The aim of this numerical experiment is to find, among 12 crystals that contain rhodium, one whose Grüneisen parameter is 2.382 within 0.040. The Grüneisen parameter is calculated with PBEsol in Quantum ESPRESSO 7.5, one candidate at a time. The following table lists the bulk modulus of each candidate, as known from earlier calculations.

| candidate | structure | bulk modulus (GPa) |
|---|---|---|
| NaRhO2 | R-3m | 129 |
| LiGa2Rh | Heusler | 124 |
| RhTe | NiAs type | 146 |
| Li2GaRh | F-43m | 92 |
| BaRh2P2 | I4/mmm | 97 |
| InRh | CsCl type | 176 |
| TiRh3 | Cu3Au type | 261 |
| Al3Rh | P-6m2 | 111 |
| Au3Rh | Cu3Au type | 199 |
| AlRh | CsCl type | 213 |
| Mg2AgRh | Heusler | 99 |
| ScAlRh2 | P4/mmm | 180 |

The choice of candidate follows a trend seen in earlier results for crystals that contain rhodium: where the bulk modulus is higher, the Grüneisen parameter is mostly larger as well.

For Au3Rh, with which the search opens, the result is 2.752.

Because the last result is too high, we move to RhTe, whose bulk modulus of 146 GPa is lower. The calculation yields 2.344.

Since the value falls inside the tolerance, the search ends here with this crystal as the one sought.